The target is a transverse speed of sound of 3.647 km/s, with a tolerance of 0.100 km/s, among 9 crystals of space group C2 that contain carbon. Each candidate is calculated separately with MACE-MPA-0 in MACE. The following list gives the mean atomic mass of each candidate, known in advance.

```
candidate,mean atomic mass (u)
GeC2O6,21.4
AuPd5C2,94.1
Hf2NbAl3C6,50.2
Pd5PtC2,93.9
Ti7CrCN3,36.8
SnC3O8,23.6
Si3Ge5Sn2C10,40.2
SiC3O8,16.0
GeC3O8,19.7
```

In earlier results for crystals of space group C2 that contain carbon, the mean atomic mass and the transverse speed of sound mostly move in opposite directions. A higher mean atomic mass therefore points to a lower transverse speed of sound, and that guides the choice.

I started with Ti7CrCN3 and got a transverse speed of sound of 4.365 km/s. To bring the value down, the next candidate has a higher mean atomic mass: Hf2NbAl3C6 (50.2 u). The result is 3.705 km/s. The value is acceptably close to 3.647 km/s, which makes this crystal the answer.